Looking for the pressure that puts the lattice parameter b of TiSiO4 (P2/c) at 5.156 Å to within 0.004 Å, using PBEsol calculations in Quantum ESPRESSO 7.5. The available settings are limited to 0, 4, 8 and 16 GPa, and the answer must be sought among these.

The first run, at 0 GPa, gives 5.176 Å. 4 GPa is the next setting to try, since the current value is too high and pressure usually shortens the lattice parameters. It comes out at 5.154 Å. This falls within the tolerance of the target, and the search ends after two runs. If we interpolate between the runs, the exact value of 5.156 Å falls at about 3.64 GPa.